Which of the crystals that contain titanium has the wanted volume per atom?

The aim here is to find, among 12 crystals that contain titanium, one with a volume per atom of 24.36 Å³ to within 0.40 Å³. Each candidate is calculated in turn using PBE+D3(BJ) in GPAW 26.7.0.

Below we list the mean atomic mass, which is already available for all candidates.

| candidate | structure | mean atomic mass (u) |
|---|---|---|
| TiPbI3Cl3 | P3 | 92.8 |
| TiBr2F2 | Cmmm | 49.1 |
| Ti5Te4Se5S | P3m1 | 78.4 |
| HfTi3N4Cl4 | Cmm2 | 43.3 |
| TiBr2 | CdI2 type | 69.2 |
| HfTiTe4 | C2/m | 122.8 |
| TiReMo2S8 | P3m1 | 56.9 |
| Hf2TiTe2Se4 | P3m1 | 108.4 |
| TiMoTe2S2 | P3m1 | 77.2 |
| TiS2 | P6_3/mmc | 37.3 |
| TiWSe2S2 | P-6m2 | 75.6 |
| Ti2ReWS8 | P-6m2 | 60.2 |

Looking at earlier results for crystals that contain titanium, a higher mean atomic mass usually comes with a larger volume per atom. The search makes use of this. First up is HfTiTe4, which gives 26.76 Å³. Too high, so a lower mean atomic mass is called for. The next choice is Hf2TiTe2Se4, at 108.4 u, and it yields 24.52 Å³. That makes it the crystal the search was after, and it ends after two runs.